We want to find which of 10 crystals that contain tungsten has a mean nearest-neighbour distance of 2.612 Å, within 0.030 Å. We calculate the mean nearest-neighbour distance for one candidate at a time with PBE in the unnamed code.

The table below lists the known mean atomic mass of each candidate.

```
candidate  structure  mean atomic mass (u)
RuWN2           P3m1                    78
Ag3W4           Fmm2                   151
NbW           P4/mmm                   138
TiAl4W          Amm2                    57
TiWN2           R-3m                    65
Hf2TiWC4        C2/m                    80
Zr3W3Bi2         R32                   155
TiNb3Ru5W         Pm                   102
NbW             R-3m                   138
WMo        CsCl type                   140
```

The choice follows a trend from earlier results. In crystals that contain tungsten, the mean nearest-neighbour distance is mostly larger when the mean atomic mass is higher.

The search opens with NbW (P4/mmm), which gives 2.794 Å.

Because the result is too high, we move to a lower mean atomic mass and choose TiNb3Ru5W (102 u). Its result is 2.632 Å.

TiNb3Ru5W meets the target with 2.632 Å, after two runs.